Which of 14 crystals of space group I4_1/amd has a density of 1.41 g/cm³, within 0.30 g/cm³? The density is computed one candidate at a time with PBE in VASP. The mean atomic mass is already known for each candidate:

```
candidate  mean atomic mass (u)
AlH2                         10
Ge2N                         53
BP2                          24
ZrO2                         41
SiC2                         17
Ge2Sb                        89
Au                          197
HfO2                         70
AlRu2                        76
In2P                         87
SnSe2                        92
Ru                          101
F                            19
GeSn2                       103
```

Among crystals of space group I4_1/amd, those with a higher mean atomic mass have mostly had a higher density in earlier results. That guides which candidate to try.

The first candidate is ZrO2, with a density of 4.68 g/cm³. Since the value is too high, the next candidate is SiC2, whose mean atomic mass is lower (17 u). Result: 3.19 g/cm³. Too high. A lower mean atomic mass should help, so AlH2 (10 u) comes next and yields 1.51 g/cm³. It matches 1.41 g/cm³, which ends the search after three runs.